## Finding a target minimum optical phonon frequency among crystals of space group Cm

Our goal is a minimum optical phonon frequency of 48.2 cm⁻¹, within 2.0 cm⁻¹, and the candidates are 12 crystals of space group Cm. Each is calculated separately with PET-OMAD-S using UPET. The table below lists, for each candidate, the bulk modulus obtained in earlier calculations.

```
candidate    bulk modulus (GPa)
AlIn2SbAs2                 52.7
Pt2SnPb7                   47.3
HfSiC2                    161.9
In4SbAs2P                  51.6
Al2Ga2InAs5                62.2
Si3Ge3Pb2                  56.0
HfNb5C3N3                 275.2
Ga6Sb5As                   50.0
TaNb3Bi2As2               136.1
NaLaZn2Ag2                 53.4
In5Bi2AsP2                 46.8
Al7As3P4                   76.6
```

In earlier results for crystals of space group Cm, a higher bulk modulus has mostly been accompanied by a higher minimum optical phonon frequency. We use this trend to decide which of the candidates to examine.

The first candidate is HfNb5C3N3, and its minimum optical phonon frequency comes out as 116.3 cm⁻¹. That result is too high, so a crystal with a lower bulk modulus comes next: Al7As3P4, whose bulk modulus is 76.6 GPa. It gives 74.0 cm⁻¹. Because the last value is too high, the next candidate should have a lower bulk modulus. In5Bi2AsP2, at 46.8 GPa, is chosen and yields 28.1 cm⁻¹. From the last two points, a straight line reaches the target at a bulk modulus of about 59.8 GPa. We therefore calculate Al2Ga2InAs5, whose bulk modulus of 62.2 GPa is closest, and obtain 49.9 cm⁻¹. This is within the tolerance around the target of 48.2 cm⁻¹, so the crystal sought has been found.